At which share of F replaced by Cl does LiF (rock salt) reach a volume per atom of 11.016 Å³, to within 0.400 Å³? This is settled by PBE calculations run in Quantum ESPRESSO 7.5. Runs can be done at 0, 25, 50, 75 and 100 % only.

Starting point 50 % yields 13.272 Å³.
Above target so far. To find out which way to go, the next run is at 75 % and gives 15.277 Å³.
Fitting a straight line to the last pair of runs points to about 22 %. At 25 %, the nearest setting on offer, the result is 10.991 Å³.
This meets the tolerance. Search finished.